A density of 4.3 g/cm³, with a tolerance of 0.1 g/cm³, is to be found among 12 crystals of space group P3m1. Each candidate is calculated separately with r2SCAN in the unnamed code. Values of mean atomic mass are known in advance for all candidates and are shown below.

| candidate | mean atomic mass (u) |
|---|---|
| B4PN3 | 14.5 |
| GaIn3As4 | 89.2 |
| GaAlSb2 | 85.1 |
| MgSn2O3 | 51.6 |
| ZrSi4C5 | 26.4 |
| SrMgCdBiSb | 111.0 |
| Al6NiCuPt2 | 67.4 |
| GaIn5P6 | 69.1 |
| GaAlAs2 | 61.6 |
| Al4PN3 | 22.6 |
| MoSi3C4 | 28.5 |
| Si4SnC5 | 29.1 |

Previous results on crystals of space group P3m1 were used as a guide. For these, a higher mean atomic mass has mostly been accompanied by a higher density.

1. A first calculation for MgSn2O3 yields 4.6 g/cm³.
2. As the result is above the target, Si4SnC5 was chosen next for its lower mean atomic mass (29.1 u). This gives 4.2 g/cm³.

This crystal is thus the one that was sought, found after two runs.